For BaMg2Sb2 (P-3m1), the biaxial strain in the (0001) plane is varied until the in-plane stress comes to −0.6 GPa within 0.1 GPa, with each run calculated by PBEsol in GPAW. The available settings are -1.6, -0.8, +0.8 and +1.6 %, and runs at settings in between are not possible.

At −1.6 %, the first result is −1.4 GPa. Our value at this stage is too low, and more stretching needs more tensile stress. The next setting is therefore +0.8 %, with a result of 0.6 GPa. From the last two runs, a straight line puts the target at about −0.64 %. Closest to that is −0.8 %, with a result of −0.7 GPa. The search is complete after three runs, since the value meets the tolerance.